## Screening crystals of space group P3m1 that contain antimony for a target maximum zone-centre phonon frequency without LO shift

This search covers 12 crystals of space group P3m1 that contain antimony and targets a maximum zone-centre phonon frequency without LO shift of 262.4 cm⁻¹ within 5.0 cm⁻¹. The maximum zone-centre phonon frequency without LO shift is calculated for each candidate in turn, with SevenNet-l3i5 in SevenNet 0.13.0. We start from the bulk modulus of the candidates, as found in earlier calculations.

```
candidate	bulk modulus (GPa)
Al3Ga3SbAs5	58.8
Al2BSb2As	56.6
AlGa4InSb6	33.2
GaIn2Sb3	34.7
GaB2SbP2	88.3
In3SbAsP	42.3
Ga3SbAsP	60.1
AlGaInSb3	34.6
In2SbP	43.0
CoNiSbAs	127.4
Al3SbAsP	60.2
Al2InSb3	42.0
```

We are guided by a trend from earlier results for crystals of space group P3m1 that contain antimony: a higher bulk modulus mostly comes with a higher maximum zone-centre phonon frequency without LO shift. Our first calculation, for In3SbAsP, yields 298.7 cm⁻¹. The result is above the target. Next is AlGaInSb3, with a lower bulk modulus of 34.6 GPa, giving 260.6 cm⁻¹. This crystal fits the search, and no further candidates need to be checked.